**A survey of crystals that contain lanthanum for a prescribed elastic constant C44**

The aim here is to identify, among 13 crystals that contain lanthanum, a crystal whose elastic constant C44 equals 42 GPa within 2 GPa. Candidates are calculated one after another with PET-MAD-S 1.6 in UPET.

The table below lists the volume per atom of each candidate, taken from earlier calculations.

| candidate | volume per atom (Å³) |
|---|---|
| CaLaSn (P6_3/mmc) | 30.68 |
| LaAl3Pt (I4mm) | 20.41 |
| LaH2 (fluorite) | 15.22 |
| LaSb (rock salt) | 35.09 |
| La3AlP (Pm-3m) | 34.10 |
| LaAl3C3 (P6_3/mmc) | 13.44 |
| LaPdRuSn2 (I-4m2) | 22.55 |
| LaSc2S4I (P4/mmm) | 31.01 |
| LaCdHg2 (Heusler) | 24.76 |
| La4ZnHgSe8 (I-4) | 32.18 |
| LaSc2S4Br (P4/mmm) | 29.73 |
| LaSn3 (Cu3Au type) | 27.17 |
| KLaCd4 (F-43m) | 26.56 |

Earlier results for crystals that contain lanthanum show that those with a larger volume per atom mostly have a lower elastic constant C44, and this guides the choice of candidates.

The search begins with CaLaSn, whose elastic constant C44 is calculated to be 36 GPa. The result lies below the target. A candidate with a smaller volume per atom is therefore selected, namely LaSc2S4Br, at 29.73 Å³, and its calculation yields 7 GPa. Contrary to the rule of thumb, the calculation for LaSc2S4Br moves the result away from the target, so factors other than the volume per atom must play a part. The search continues. To raise the result, the search moves to a smaller volume per atom, selecting LaPdRuSn2 (22.55 Å³). The value obtained is 25 GPa. A linear estimate from the last two results suggests a volume per atom of roughly 15.77 Å³. Among the candidates left, LaH2 (15.22 Å³) is nearest, and its calculation yields 45 GPa. Being too high, this value points to a crystal with a larger volume per atom. LaAl3Pt, with 20.41 Å³, is calculated next and gives 43 GPa. This crystal thus satisfies the criterion, and the search ends here.